We have 10 crystals of space group P3m1 and want one with a maximum zone-centre phonon frequency without LO shift of 702.7 cm⁻¹, give or take 10.0 cm⁻¹. The maximum zone-centre phonon frequency without LO shift is obtained from PBE+D3(BJ) calculations in the unnamed code, for one candidate after another.

From earlier calculations, the candidates have these values of mean nearest-neighbour distance:

```
candidate    mean nearest-neighbour distance (Å)
Sn3SeS5                                    2.603
ZrPbN2                                     2.133
Al8Te2Se3S3                                2.455
In8Te2Se3S3                                2.665
NbWTeS3                                    2.501
Ga8Te2Se3S3                                2.454
Cd2AsI                                     2.680
Mo2SeS3                                    2.422
AgSbBr4                                    2.770
Sn2SeS3                                    2.612
```

In earlier results for crystals of space group P3m1, candidates with a larger mean nearest-neighbour distance have mostly had a lower maximum zone-centre phonon frequency without LO shift, which points the search in a useful direction.

Our first choice is Sn2SeS3. Its maximum zone-centre phonon frequency without LO shift is 335.1 cm⁻¹.

To bring the value up, we pick ZrPbN2, whose mean nearest-neighbour distance of 2.133 Å is smaller. This yields 698.4 cm⁻¹.

So this crystal is the answer, matching 702.7 cm⁻¹ closely enough.